For BaAl4 (I4/mmm), the biaxial strain in the (001) plane giving a volume per atom of 24.95 Å³, within 0.07 Å³, is located through PBE calculations in VASP 6.6.1. Calculations can be set up at 0, +1.5, +3 and +4.5 % and at no other settings.

Starting at 0 % gives 23.65 Å³. The current value is too low, and stretching a crystal usually gives it more volume. The search therefore moves to +3 %. The result there is 24.56 Å³. The last two runs, joined by a straight line, meet the target at roughly +4.3 %. The next run is at +4.5 %: 24.97 Å³. The search ends at +4.5 %: 24.97 Å³ meets 24.95 Å³, after three runs.

The table gives every run from the preceding steps, ordered as they were performed.

```
strain (%)  volume per atom (Å³)
0                          23.65
3                          24.56
4.5                        24.97
```